Which of 14 crystals that contain tin has a Fermi velocity of 1.9 ×10⁵ m/s within 0.3 ×10⁵ m/s? To answer this, candidates were calculated one after another using PBE as implemented in VASP. The following table lists, for each candidate, the mean nearest-neighbour distance established in earlier calculations.

```
candidate     structure  mean nearest-neighbour distance (Å)
Ni3Sn              R-3m                               2.5130
NiAgPdSn           P3m1                               2.6458
CdAuSn2           P-3m1                               2.8809
Fe3Sn        Cu3Au type                               2.6953
In2CuSn          P4/mmm                               2.9649
SnSb              I-4m2                               3.1289
ZnCoNiSn           P4mm                               2.6036
Ni2RuSn         Heusler                               2.6227
Mn2HgSn            Pmmm                               2.9025
Li2MnSn         Heusler                               2.7837
CuAgAuSn          F-43m                               2.8681
InAuPdSn           P3m1                               2.7819
InAgSn     half-Heusler                               2.9796
SnC           rock salt                               2.4000
```

The choice of the next candidate draws on earlier results for crystals that contain tin, in which a larger mean nearest-neighbour distance was mostly accompanied by a higher Fermi velocity.

For NiAgPdSn, taken first, the result is 3.6 ×10⁵ m/s. Being above the target, this result points to a smaller mean nearest-neighbour distance. Ni3Sn, with 2.5130 Å, was therefore calculated next and gives 1.9 ×10⁵ m/s. The search thus ends with this crystal, whose value agrees with the target of 1.9 ×10⁵ m/s within the tolerance.